Calculations at the PET-OMat-S+D3(BJ) level in UPET 0.3.1 are used here to find at which pressure the mean nearest-neighbour distance of ZnSnO2 (P4mm) equals 2.0612 Å, within 0.0006 Å. We can run the calculations at 0, 1, 2 and 4 GPa, and at no other settings.

The search begins at 2 GPa, which gives 2.0679 Å. Our value at this stage is too high, and pressure usually brings the atoms closer together. The next setting is therefore 4 GPa, with a result of 2.0611 Å. The search is complete after two runs, since the value meets the tolerance.